For Sc2AlN3 (I4/mmm), which biaxial strain in the (110) plane brings the strain normal to the plane to 0.87 %, within 0.20 %? We calculate it with PBE, using VASP. Only -2.4, -1.2, +1.2 and +2.4 % are possible settings for a run here.

At +2.4 % the result is -1.40 %. So far the result is too low. The physics helps here: a crystal that is stretched in a plane usually gets thinner across it. Following that, we run +1.2 % and obtain -0.73 %. A linear estimate through the last two runs points to about -1.7 %. We run the nearest setting, -1.2 %, and obtain 0.79 %. The result matches 0.87 % within the tolerance, which ends the search after three runs.

The following table puts the runs described above side by side, in the sequence they were made.

\begin{tabular}{lr}
\hline
strain (\%) & normal strain (\%) \\
\hline
2.4 & -1.40 \\
1.2 & -0.73 \\
-1.2 & 0.79 \\
\hline
\end{tabular}